# Search over biaxial strain in the (0001) plane for a target band gap of Si3Ge3N8 (R3)

The target is a band gap of 3.007 eV for Si3Ge3N8 (R3), with a tolerance of 0.030 eV. The setting varied is biaxial strain in the (0001) plane, and each point is calculated with LDA in Quantum ESPRESSO. Calculations are available only at -1.6, -0.8, 0, +0.8 and +1.6 %.

At 0 %, the first calculation yields 3.183 eV. The value is above the target. To see the direction of change, the next run is at -0.8 %, which gives 3.276 eV. The last two runs, joined by a straight line, point to about +1.51 %. At +1.6 %, the nearest setting available, the result is 2.770 eV. A linear estimate from the last two points gives about +0.48 %. The closest setting available, +0.8 %, gives 2.986 eV. That matches the target of 3.007 eV within the tolerance, and the search stops here.